### The electron affinity across films with (001) faces: a search for a set value

The task is to find which of 12 films with (001) faces has an electron affinity of 2.9 eV, within 0.1 eV. The electron affinity is calculated for one candidate at a time with PBEsol in Quantum ESPRESSO. For each candidate, the band gap from earlier calculations is given in the following table.

```
candidate	crystal structure	film	band gap (eV)
Hg2P3Cl(001)	C2/c	3.7 Å	1.897
Sn(001)	diamond	9.8 Å, H-capped	0.594
WPbO4(001)	I4_1/a	9.0 Å	3.074
TaNO(001)	C2/m	19.2 Å	1.673
RbTcO4(001)	I4_1/a	6.5 Å	3.651
K4NaCl5(001)	I4/m	12.3 Å	4.983
CaMoO4(001)	I4_1/a	8.5 Å	3.339
KCl(001)	rock salt	12.4 Å	5.029
KSbO2(001)	C2/c	6.9 Å	1.886
CaF2(001)	Pnma	3.5 Å	7.494
RbAuTe(001)	Pmma	7.2 Å	1.172
HfTiO4(001)	P2/c	5.1 Å	2.947
```

Earlier results for films with (001) faces show that those with a larger band gap mostly have a smaller electron affinity. This guides the choice of candidates.

The search begins with RbTcO4(001), which gives 3.8 eV.

This is above the target, so a crystal with a larger band gap is taken next: KCl(001), with a band gap of 5.029 eV. It gives 1.2 eV.

Since the value falls short of the target, the search moves to a smaller band gap and takes K4NaCl5(001) (4.983 eV). Its result is 1.3 eV.

The search ends without a match. Given the results so far and the rule that guided the search, the wanted crystal should have a band gap between 3.651 eV and 4.983 eV, yet none of the untried candidates falls in that interval. The closest result was that of RbTcO4(001), at 3.8 eV.